Selecting a crystal by its density of states near the Fermi level from among crystals of space group P3m1

We search 11 crystals of space group P3m1 for one whose density of states near the Fermi level equals 0.25 states/eV per atom within 0.01 states/eV per atom. Each candidate requires a calculation with rev-vdW-DF2, carried out in VASP 6.6.1. The table below lists the candidates together with their mean atomic mass, which is already known.

| candidate | mean atomic mass (u) |
|---|---|
| CdGe2SnTe5 | 113 |
| HfPbAsN | 119 |
| HfWSe3S | 105 |
| ScGe2SbO5 | 44 |
| AlBAs2 | 47 |
| ScGe2AsO5 | 38 |
| GaB2PN2 | 25 |
| GePbCS | 81 |
| HfWTe4 | 145 |
| PtWSnS6 | 77 |
| TiPbSeC | 87 |

Since earlier results for crystals of space group P3m1 show that a higher mean atomic mass mostly comes with a higher density of states near the Fermi level, the candidates are chosen with this in mind. The search opens with GePbCS. Its density of states near the Fermi level is 0.50 states/eV per atom. The result exceeds the target. The next candidate therefore has a lower mean atomic mass: GaB2PN2 (25 u), which gives 0.13 states/eV per atom. A linear estimate from the last two results suggests a mean atomic mass of about 43 u. The closest remaining candidate is ScGe2SbO5, at 44 u, which yields 0.23 states/eV per atom. From the last two results, a linear estimate places the target near a mean atomic mass of 48 u. AlBAs2, with 47 u, is the nearest candidate left and gives 0.31 states/eV per atom. After four runs, the search ends without a match. The results so far, together with the rule that guided the search, place the wanted crystal at a mean atomic mass between 44 u and 47 u, yet none of the remaining candidates falls within that interval. The closest result was obtained for ScGe2SbO5, at 0.23 states/eV per atom.